The question is which of 12 crystals of space group P-6m2 has a density of states near the Fermi level of 0.37 states/eV per atom, within 0.04 states/eV per atom. The density of states near the Fermi level is calculated with PBE in SIESTA, one candidate at a time. The mean nearest-neighbour distance of each candidate, known from earlier calculations, is listed below.

| candidate | mean nearest-neighbour distance (Å) |
|---|---|
| GaIr2Sb | 2.644 |
| ScTi6Ta | 2.902 |
| MgZn7 | 2.746 |
| Ru3Mo | 2.685 |
| La2Co2I | 2.841 |
| MgCuO2 | 2.048 |
| BaAlPt | 2.869 |
| ScTi6Nb | 2.906 |
| ScTi6V | 2.872 |
| TaW2C3 | 2.214 |
| Na2NbZnO4 | 2.042 |
| V6BiSb | 2.583 |

Earlier results for crystals of space group P-6m2 show that those with a larger mean nearest-neighbour distance mostly have a higher density of states near the Fermi level. The choice of candidate follows this rule.

The calculation for ScTi6V, taken first, yields 1.14 states/eV per atom.

Since the result is too high, TaW2C3 is taken next, with its smaller mean nearest-neighbour distance of 2.214 Å. It gives 0.36 states/eV per atom.

This crystal is therefore the one sought, found after two runs.